## Minimum direct gap of Sn4Se3S5 (R3m) as a function of biaxial strain in the (0001) plane

The task is to locate the biaxial strain in the (0001) plane for which the minimum direct gap of Sn4Se3S5 (R3m) equals 0.549 eV, with a tolerance of 0.020 eV. All runs use LDA in VASP 6.6.1. Because the runs were restricted to -1.6, -0.8, 0, +0.8 and +1.6 %, intermediate settings are not considered here.

The first run, at 0 %, gives 0.414 eV. A second run at +0.8 % serves to find the direction, as the first value is too low. This run yields 0.488 eV. Drawing a straight line through the two most recent results puts the target near +1.46 %. The closest setting that can be used, +1.6 %, yields 0.547 eV. Since the target of 0.549 eV is met within the tolerance, the search stops here.

Listed in the table that follows are all of the runs discussed above, from first to last.

| strain (%) | minimum direct gap (eV) |
|---|---|
| 0 | 0.414 |
| 0.8 | 0.488 |
| 1.6 | 0.547 |